For SiC (P6_3mc), the task is to find the biaxial strain in the (0001) plane at which the effective electron mass comes to 0.399 mₑ, give or take 0.010 mₑ. The runs were done with PBE in GPAW. Since the calculations can only be done at -3, -1.5, 0, +1.5 and +3 %, the question really comes down to which of these settings gets closest.

I started at 0 %, which gives 0.502 mₑ.

The value is too high, but a single run cannot show which way the setting should change. A second run at +3 % gives 0.406 mₑ.

Since this is within the tolerance, the search is finished, with two runs in total.